The task is to find the biaxial strain in the (0001) plane that puts the density of LaYScAlO6 (R3) at 5.659 g/cm³, with a tolerance of 0.010 g/cm³. We calculate with PBEsol, using GPAW 26.7.0. The available settings are -0.8, 0, +0.8 and +1.6 %. There are no runs at any other setting.

First run, at 0 %: 5.639 g/cm³. We know that stretching a crystal usually lowers its density. With the current value too low, that points to -0.8 %, and the run there gives 5.696 g/cm³. Between -0.8 % and 0 % there is no further setting, and the target of 5.659 g/cm³ lies between their results. Neither is close enough. The nearest is 0 % with 5.639 g/cm³, and a straight line through the two results crosses 5.659 g/cm³ at about -0.28 %.